Which of 9 crystals that contain silver has a formation energy of -0.873 eV/atom, within 0.030 eV/atom? The formation energy is calculated for one candidate at a time with PBE in GPAW. The volume per atom of each candidate, known from earlier calculations, is listed below.

| candidate | volume per atom (Å³) |
|---|---|
| Ga2AgS4 (I4/mmm) | 22.5 |
| FeAg3 (Fm-3m) | 16.7 |
| GaAgSeS (I2_12_12_1) | 24.0 |
| InFeAgPd (F-43m) | 16.7 |
| K5AgSe3 (P-62m) | 37.7 |
| Zr2Ag (I4/mmm) | 21.4 |
| LiAg3I4 (C2/m) | 29.0 |
| InAgS2 (I-42d) | 25.2 |
| Ag2BrCl (Imma) | 23.5 |

Among crystals that contain silver, a larger volume per atom has mostly gone with a lower formation energy in earlier results. The choice of candidates follows this rule.

The first calculation, of InAgS2, yields -0.448 eV/atom. To lower the result, LiAg3I4, with a larger volume per atom of 29.0 Å³, is calculated next: -0.529 eV/atom. The value is too high. K5AgSe3 is calculated next, because its volume per atom of 37.7 Å³ is larger. The result is -0.860 eV/atom. It is thus the crystal sought, found after three runs.